We're looking among 15 gold-doped crystals that contain nickel for one with a change in volume per atom of 1.042 %, to within 0.100 %. We work through them one by one, using PBE in VASP. For each candidate, the distance to the site's neighbours is already known from earlier calculations, as shown in the table.

| candidate | crystal structure | defect | mean distance to neighbours (Å) |
|---|---|---|---|
| ScNiSb | half-Heusler | Au-doped, cell of 24 atoms | 2.78 |
| CoNi3Si8 | Cmmm | Au-doped, cell of 24 atoms | 2.53 |
| HfNi2 | cubic Laves | Au-doped, cell of 24 atoms | 2.55 |
| CoNi2RuSi8 | P4/mmm | Au-doped, cell of 24 atoms | 2.55 |
| Co3NiSi4 | R3 | Au-doped, cell of 32 atoms | 2.65 |
| NiPt4Si5 | P3m1 | Au-doped, cell of 30 atoms | 2.65 |
| Y2NiPtBi2 | R3m | Au-doped, cell of 24 atoms | 2.96 |
| AlNi | R-3m | Au-doped, +1.6% biaxial strain in the (0001) plane, cell of 32 atoms | 2.72 |
| CoNi2Si6 | P-3m1 | Au-doped, cell of 36 atoms | 2.52 |
| NiPdSi2 | P2_1/m | Au-doped, cell of 32 atoms | 2.69 |
| CoNiSi4 | R-3m | Au-doped, cell of 24 atoms | 2.52 |
| Fe3Co2Ni | P4/mmm | Au-doped, cell of 24 atoms | 2.64 |
| Ni2Pd | I4/mmm | Au-doped, cell of 27 atoms | 2.67 |
| TiNiSn | I-4m2 | Au-doped, +0.75% biaxial strain in the (001) plane, cell of 24 atoms | 2.71 |
| NiSi2 | fluorite | Au-doped, cell of 24 atoms | 2.53 |

Here's a helpful pattern: among gold-doped crystals that contain nickel, the distance to the site's neighbours and the change in volume per atom tend to move in opposite directions. A larger distance to the site's neighbours mostly means a smaller change in volume per atom.

We begin with Au-doped CoNiSi4 and get a change in volume per atom of 4.394 %. Too high. Next is Au-doped AlNi, whose distance to the site's neighbours is larger at 2.72 Å, and it gives 1.099 %. So this is the crystal we were looking for.